We asked at which biaxial strain in the (100) plane the strain normal to the plane of ZnHgTeSe (Pmm2) reaches -0.5 %, to within 0.1 %, and answered this with PBE calculations in VASP. Only the settings -1, -0.5, +0.5 and +1 % are accessible in these calculations.

Starting at +1 %, we obtain -0.8 %. Our value is too low. We know that a crystal that is stretched in a plane usually gets thinner across it, so the next setting to try is -0.5 %, and it yields 0.4 %. The linear estimate based on the last two runs is about +0.62 %. At +0.5 %, the nearest setting available, the result is -0.4 %. With this, the target of -0.5 % is met within the tolerance, and the search is finished after three runs.